The question is which strain along [001] under uniaxial stress brings the mean nearest-neighbour distance of SnO2 (rutile) to 2.042 Å, within 0.001 Å. It is answered with rigid-ion Morse in LAMMPS. Values are available at -0.8, 0, +0.8 and +1.6 %. Other settings have no entries.

At 0 %, the first run gives 2.039 Å. This is below the target, and the direction is not yet known. The next run is at +0.8 % and gives 2.036 Å. A linear estimate from the last two runs gives about -0.80 %. We run at the nearest setting, -0.8 %, and get 2.042 Å. This is within the tolerance. The search ends here.